This search covers 10 films that contain indium. The target ionisation energy is 5.362 eV, within 0.020 eV. Candidates are calculated one after the other with PBEsol in VASP. The crystal structures were relaxed beforehand with PBE, a different method.

Table: band gap for each candidate, from earlier calculations.

```
candidate,crystal structure,film,band gap (eV)
AlGa2In3As3P3(10-10),P31m,12.3 Å,1.0
InCuSe2(110),I-42d,4.2 Å,1.2
In5AsP4(11-20),R3m,8.5 Å,1.1
In2SbAs(110),–,"9 Å, As at the surface",0.6
InAs(110),zinc blende,4.4 Å,1.5
ScZnInO4(11-20),R3m,8.6 Å,1.7
ScInN2(11-20),R-3m,6.6 Å,0.3
In5Sb3P2(110),–,"12 Å, P at the surface",0.2
AlIn4P5(11-20),R3m,8.3 Å,1.4
GaInTeSe(100),C2,12.7 Å,0.8
```

For films that contain indium, earlier results link band gap and ionisation energy. A larger band gap mostly comes with a higher ionisation energy. The choice below follows this.

Start with In5AsP4(11-20). The run gives 5.180 eV.

The result is too low. Next is a crystal with a larger band gap: AlIn4P5(11-20), with 1.4 eV. It gives 5.365 eV.

It meets the target of 5.362 eV within the tolerance. The search stops after two runs.